## Matching a desired minimum direct gap within crystals of space group R-3m

Which of 11 crystals of space group R-3m has a minimum direct gap of 2.49 eV, within 0.10 eV? To answer this, the minimum direct gap is calculated candidate by candidate at the revPBE level using SIESTA 5.4.2. The candidates and their known values of the mean atomic mass are given in the following table.

| candidate | mean atomic mass (u) |
|---|---|
| CsCuF2 | 58.6 |
| ScInN2 | 46.9 |
| TlBiS2 | 119.4 |
| ZrGeN2 | 48.0 |
| CdPbS2 | 95.9 |
| YGaN2 | 46.7 |
| AgBiS2 | 95.2 |
| CsAuF2 | 92.0 |
| Zr3HfO8 | 48.3 |
| ScAlN2 | 25.0 |
| CsNaF2 | 48.5 |

For crystals of space group R-3m, earlier data suggest that the minimum direct gap is mostly smaller where the mean atomic mass is higher, which is used to direct the search.

The first candidate, CsCuF2, gives a minimum direct gap of 0.65 eV. As this falls short of the target, a crystal with a lower mean atomic mass is chosen next: ScAlN2, with 25.0 u, which gives 2.61 eV. With the value too high, a higher mean atomic mass is sought, and YGaN2 (46.7 u) is selected. It returns 1.55 eV. On the basis of the results obtained and the rule guiding the search, the sought crystal is expected to have a mean atomic mass between 25.0 u and 46.7 u. None of the remaining untested candidates falls within this interval, and the search therefore ends without a match after three runs. The closest result was obtained for ScAlN2, at 2.61 eV.